This memo describes a search among 9 crystals that contain aluminium for a crystal whose bulk modulus is 200 GPa, within 6 GPa. Each candidate is calculated in turn with PBEsol in the unnamed plane-wave code. The table below lists the formation energy of every candidate, taken from earlier calculations.

| candidate | formation energy (eV/atom) |
|---|---|
| Al4Ga2Sb3As3 (Pm) | −0.2167 |
| Sc6Al2O (Fm-3m) | −0.9508 |
| TiNbAl6 (Cmmm) | −0.4188 |
| CaAl2Ga2 (P-3m1) | −0.1781 |
| NbAl5Rh4 (P4/mmm) | −0.9301 |
| Al2Ni3Pt3 (Fmmm) | −0.6139 |
| BaAlGa (P-6m2) | −0.3521 |
| La2AlGaNi8 (P-6m2) | −0.4110 |
| AlGa2Au3O6 (C2/m) | −1.4550 |

Among crystals that contain aluminium, a higher formation energy has mostly gone together with a lower bulk modulus in earlier results, and the search uses this to choose the next candidate.

We start with CaAl2Ga2, which gives 51 GPa. Since the value is too low, the next choice is NbAl5Rh4, with a lower formation energy of −0.9301 eV/atom. The result is 196 GPa. This is the crystal the search was looking for.